# Finding a crystal with a set minimum direct gap among crystals that contain tellurium

Among 8 crystals that contain tellurium, which reaches a minimum direct gap of 0.61 eV to within 0.06 eV? GPAW 26.7.0 calculations with RPBE+D3, one candidate at a time, will tell. All crystal structures had been relaxed with LDA before these calculations. The candidates and their known mean atomic mass:

\begin{tabular}{lr}
\hline
candidate & mean atomic mass (u) \\
\hline
Cd2TeSe (P3m1) & 107.8 \\
BaLiTeF (P4/nmm) & 72.7 \\
BaAgTeF (P4/nmm) & 97.9 \\
BaCuTeF (P4/nmm) & 86.9 \\
BaAuTeF (P4/nmm) & 120.2 \\
Cd6TeSe2S3 (Cm) & 88.0 \\
Cd2TeSe (R3m) & 107.8 \\
Cd2TeSe (P-4m2) & 107.8 \\
\hline
\end{tabular}

Among crystals that contain tellurium, a higher mean atomic mass has mostly gone with a smaller minimum direct gap in earlier results, and the search uses this.

First run: BaCuTeF, giving 0.98 eV. Since that is too high, Cd6TeSe2S3, with a higher mean atomic mass of 88.0 u, is next. Result: 0.63 eV. This crystal matches the target value 0.61 eV, so the search stops after two runs.